Locating the pressure that yields a desired density for FePt3 (P4/mmm)

At which pressure does the density of FePt3 (P4/mmm) reach 18.94 g/cm³, within 0.02 g/cm³? We answer this with PBEsol calculations in VASP. Calculations are available only at 0, 1.5, 3, 4.5 and 6 GPa.

The first run, at 0 GPa, gives 18.62 g/cm³. The value obtained so far is too low. It is known that pressure raises the density, so the search moves to 1.5 GPa and obtains 18.73 g/cm³. A straight line through the last two runs reaches the target at about 4.4 GPa. The nearest available setting, 4.5 GPa, gives 18.93 g/cm³. No further adjustment is required, as this result meets the tolerance.